The question is which of 11 crystals that contain magnesium has a band gap of 2.9 eV, within 0.2 eV. The band gap is calculated for one candidate at a time with HSE06@PBE in GPAW. Before these calculations, the structures had been relaxed with a different method, PBEsol. Each candidate's mean atomic mass is known beforehand and shown below.

```
candidate,structure,mean atomic mass (u)
MgGa2GeN4,I-4,36.6
CaMg3S4,Pm-3m,30.2
MgCdCl4,I-4,46.4
CaMg3O4,Pm-3m,22.1
MgRh2O4,spinel,42.0
Ca2MgC3N6,C2/m,18.7
Mg3Sn3SeS5,P3m1,55.7
MgHgSi2O6,R3,37.7
Mg4Te3Se,Pm,69.9
Mg3AsP,Pmm2,35.8
MgZn5Te2S4,P3m1,61.2
```

For crystals that contain magnesium, earlier results show that those with a higher mean atomic mass mostly have a smaller band gap. That helps decide which candidate to try next.

The first candidate is CaMg3S4, with a band gap of 3.5 eV. Since the result is too high, I moved to a crystal with a higher mean atomic mass, namely MgGa2GeN4 (36.6 u), which gives 3.3 eV. Drawing a straight line through the last two points, the target corresponds to a mean atomic mass near 49.4 u. The nearest remaining crystal is MgCdCl4 (46.4 u), which gives 5.5 eV. The rule of thumb fails for MgCdCl4, whose result is further off. The mean atomic mass is only part of the picture, so the search continues. Since the result is too high, I moved to a crystal with a higher mean atomic mass, namely Mg4Te3Se (69.9 u), which gives 2.9 eV. With this result the crystal counts as a match for 2.9 eV, and no further candidates need to be checked.